### A crystal with the wanted work function among films that contain silicon

Goal: find which of 11 films that contain silicon has a work function of 4.62 eV, within 0.07 eV. Candidates are calculated one at a time with r2SCAN in the unnamed plane-wave code. The table lists the mean nearest-neighbour distance of each candidate as obtained in earlier calculations.

```
candidate        crystal structure                    film  mean nearest-neighbour distance (Å)
TiTaSi2Ge2(100)                 C2                  10.6 Å                                2.561
Hf2Si(100)                  I4/mcm                   6.5 Å                                2.680
MgSi(010)                      P-1                   5.8 Å                                2.551
Si3C(11-20)                    R3m                   5.1 Å                                1.972
HfCoNiSi2(010)                C2/m                   5.5 Å                                2.305
WMoSi3Ge(010)                 Amm2                   9.2 Å                                2.530
RuSi(001)                    P2_13                   9.3 Å                                2.401
Th3Si2(101)                 P4/mbm                   5.4 Å                                2.768
WSiGe(010)                    Pmmn                  16.1 Å                                2.596
Ti2TaVSi4(010)                   –  10 Å, V at the surface                                2.460
BaSi2(001)                  P4_332                  11.7 Å                                2.683
```

For films that contain silicon, earlier results link a larger mean nearest-neighbour distance mostly to a smaller work function. The next candidate is chosen accordingly.

1. Run 1, Th3Si2(101): 3.11 eV.
2. The result is below the target, so the next candidate has a smaller mean nearest-neighbour distance. RuSi(001), at 2.401 Å, gives 4.60 eV.

This is the crystal that was looked for, and the search ends.